## Search among crystals of space group R3m for a given minimum optical phonon frequency

The 12 crystals of space group R3m considered here are calculated one at a time with PET-OMat-S in UPET 0.3.1, until one gives a minimum optical phonon frequency of 151.39 cm⁻¹ within 4.00 cm⁻¹.

Earlier calculations give the bulk modulus of every candidate, as set out in the following table.

```
candidate    bulk modulus (GPa)
Si6SnPb                    64.9
AlCoCu2                   135.2
Al5Bi2Sb3                  43.7
GdB3C3                    141.7
AlIn6As3P4                 55.9
Al2Ga2PdGe                 70.6
AlIn4As2P3                 57.1
AlGa4Sb2As3                51.8
ZnAl4As4Se                 63.5
Sc4GaN5                   139.3
AlB4PN4                   246.2
Ga5Bi2Sb3                  38.2
```

Within crystals of space group R3m, earlier work shows that a higher minimum optical phonon frequency is mostly found together with a higher bulk modulus, and candidates are chosen accordingly.

The search begins with Si6SnPb, which gives 58.88 cm⁻¹. The result falls short of the target. The next candidate is therefore AlB4PN4, whose bulk modulus is higher at 246.2 GPa, and it yields 153.49 cm⁻¹. With the target of 151.39 cm⁻¹ met within the tolerance, the search ends here, after two runs, with this crystal.